**Finding the share of Zn replaced by Mg that gives Zn3CdO4 (Pm) a target band gap**

The task is to find the share of Zn replaced by Mg that puts the band gap of Zn3CdO4 (Pm) at 1.4 eV, with a tolerance of 0.1 eV. We calculate with PBEsol, using SIESTA. The available settings are 0, 33.3, 66.7 and 100 %. There are no runs at any other setting.

The first run is at 33.3 % and gives 0.8 eV.
66.7 % next, since the result is too low and a single run shows no direction. It gives 1.4 eV.
This lies within the tolerance of the target, and the search is done.